To find which of 13 crystals of three elements has a band gap of 3.58 eV within 0.10 eV, I calculated the band gap for one candidate at a time with HSE06 in the unnamed plane-wave code.

Here are the candidates with their mean atomic mass, which is known beforehand.

\begin{tabular}{lrr}
\hline
candidate & structure & mean atomic mass (u) \\
\hline
Li9BiSb2 & Immm & 42.9 \\
CaGeO3 & cubic perovskite & 32.1 \\
Bi2SeO2 & I4/mmm & 105.8 \\
LaWO4 & Cmmm & 64.5 \\
AlInAu6 & P4/mmm & 165.5 \\
LiTaO3 & cubic perovskite & 47.2 \\
SrTaO3 & I4/mcm & 63.3 \\
SrTiO3 & R3m & 36.7 \\
AlInIr6 & P4/mmm & 161.9 \\
TaAgO3 & cubic perovskite & 67.4 \\
SiPbO4 & F-43m & 49.9 \\
NiPdGe2 & P2\_1/m & 77.6 \\
KCu4S3 & P4/mmm & 48.7 \\
\hline
\end{tabular}

A rule of thumb from earlier work on crystals of three elements: where the mean atomic mass is higher, the band gap is mostly smaller. This guides the choice here.

I started with SiPbO4, which gives 3.04 eV. We are below the target, so I chose SrTiO3, which has a lower mean atomic mass (36.7 u). The calculation gives 3.56 eV. With 3.56 eV, SrTiO3 is close enough to 3.58 eV. The search needed two runs.